**Cs2SnCl6 (Fm-3m): lattice parameter a as a function of pressure**

For Cs2SnCl6 (Fm-3m), the pressure was sought at which the lattice parameter a equalled 9.69 Å to within 0.04 Å. The lattice parameter a was calculated with PBEsol using Quantum ESPRESSO 7.5. Only the settings 0, 1.5, 3, 4.5 and 6 GPa were accessible to the calculations.

The first run, at 0 GPa, gave 10.34 Å. The current value was too high, and because pressure usually shortens the lattice parameters, the search turned to the side this implied. At 3 GPa the result was 9.81 Å. The last step had gone in the right direction but not far enough, so the next run was made further on, at 4.5 GPa. It gave 9.67 Å. The value was within the tolerance, so the search concluded after three runs. Exactly 9.69 Å would be reached, by interpolation between the runs, at about 4.29 GPa.